There are 11 crystals that contain phosphorus to choose from, and the target is a maximum zone-centre phonon frequency without LO shift of 542 cm⁻¹, within 8 cm⁻¹. Each candidate gets its own PET-MAD-S 1.6 calculation in UPET 0.3.1.

The mean atomic mass of every candidate is already known and is listed below.

| candidate | structure | mean atomic mass (u) |
|---|---|---|
| Si5GeP8 | Pm | 32.92 |
| ZnSiP2 | I-42d | 38.85 |
| LiPTe2 | R3m | 73.28 |
| Al2Ga3Sb3P2 | Imm2 | 69.04 |
| Ga5As4P | Imm2 | 67.93 |
| Al6PN5 | P3m1 | 21.91 |
| AlGa3In2P6 | Cm | 54.30 |
| Cu2PF | P-4m2 | 44.27 |
| AlIn4P5 | Cm | 64.11 |
| Al2GaIn2P5 | Cm | 50.82 |
| V3WP4 | P-3m1 | 57.57 |

A useful pattern holds for crystals that contain phosphorus in earlier results: a higher mean atomic mass mostly comes with a lower maximum zone-centre phonon frequency without LO shift. First up is Al6PN5, with a result of 828 cm⁻¹. Too high, then. Next is AlGa3In2P6, whose mean atomic mass of 54.30 u is higher, and it yields 435 cm⁻¹. By a linear estimate from the last two results, the target lies near a mean atomic mass of 45.48 u. The closest remaining candidate is Cu2PF, at 44.27 u, which yields 423 cm⁻¹. The result for Cu2PF moved away from the target, against the rule of thumb, so mean atomic mass is not all that counts. The search goes on. Since the value is below the target, Si5GeP8 follows, its mean atomic mass of 32.92 u being lower. It returns 545 cm⁻¹. That matches the target of 542 cm⁻¹, so this crystal is the one sought.